To find the biaxial strain in the (0001) plane giving Ge7Sn (P3m1) a volume per atom of 24.95 Å³ (tolerance 0.06 Å³), a series of PET-OMAD-S calculations was run in UPET 0.3.1. Permitted settings for the runs: 0, +1, +2 and +3 %.

At 0 %, the calculated value is 24.23 Å³.
Given that the present value is too low and that stretching a crystal usually gives it more volume, the appropriate next setting is +1 %. It gives 24.60 Å³.
A straight line through the last two runs reaches the target at about +1.9 %. The nearest available setting is +2 %, which gives 24.97 Å³.
This is within the tolerance, and the search ends.

All runs are summarised below in the order of execution.

```
strain (%),volume per atom (Å³)
0,24.23
1,24.60
2,24.97
```